For GeSnSeS3 (P3m1), the volume per atom should come to 21.8 Å³, within 0.1 Å³. Calculations with r2SCAN+rVV10 in VASP 6.6.1 determine the biaxial strain in the (0001) plane needed. Calculations are available only at the following settings: -4.5, -3, -1.5 and 0 %.

The first run, at 0 %, gives 22.2 Å³. So far the result is too high. It is known that stretching a crystal usually gives it more volume. The search therefore continues with -1.5 % and obtains 21.8 Å³. This lies within the tolerance of the target, so the search ends after two runs.